The task is to find the strain along [100] under uniaxial stress at which Ni2AuSn (Cmcm) has a transverse strain of −0.51 %, to within 0.10 %, using calculations with PET-MAD-S 1.6 in UPET. The set of possible settings is fixed: runs can be made at -2.4, -1.2, +1.2 and +2.4 %, but not at any other value.

As a starting point we take −1.2 %, and the result is 0.54 %. Since the value is too high and a crystal that is stretched in one direction usually shrinks across it, there is no need to test settings on the other side. The next run, at +1.2 %, produces −0.53 %. The result is within the accepted tolerance, so we can stop. Interpolated between the runs, the setting for exactly −0.51 % comes out at around +1.16 %.